For MgCdSeS (P3m1), I searched for the strain along [11-20] under uniaxial stress that gives a minimum direct gap of 3.284 eV within 0.006 eV, using PBE0@PBE in GPAW 26.7.0. Structures were not relaxed at this level but taken from a PBEsol relaxation. Only 0, +1.2, +2.4 and +3.6 % can be run, and nothing in between.

At 0 % the result is 3.369 eV. Too high at the extreme setting means the remaining settings are all on one side. The next run uses +1.2 % and returns 3.328 eV. From a linear estimate the target lies at about +2.5 %, so next is +2.4 %, the closest available. It gives 3.285 eV. That is within the tolerance of the target, so the search stops here after three runs.